A search through crystals that contain indium for a wanted value of effective electron mass

Calculations with PBEsol in VASP 6.6.1, one candidate at a time, are used to find which of 11 crystals that contain indium has an effective electron mass of 0.512 mₑ, within 0.020 mₑ.

Before the search, we gather the band gap of each candidate from earlier calculations into a table.

```
candidate  structure  band gap (eV)
InHO2           Pa-3           1.67
LuGa2InO6         R3           2.54
Na6InAuS4        R-3           0.93
ScAl2InN4        I-4           2.54
La2GaInO6        R-3           3.33
GaInBi2O6         R3           1.63
Ga5InAs5P         Cm           0.38
La2AlInO6        R-3           4.14
Ga4InAsP4        I-4           1.24
YGaInN3         Imm2           0.70
Al2InSb3          Cm           0.63
```

Among crystals that contain indium, a larger band gap mostly goes with a larger effective electron mass, according to earlier results. This helps us choose the next candidate.

For the first candidate, La2AlInO6, we obtain an effective electron mass of 0.685 mₑ.

Since the value is too high, we look for a smaller band gap. La2GaInO6, at 3.33 eV, gives 0.520 mₑ.

We have found the crystal we were looking for, which ends the search.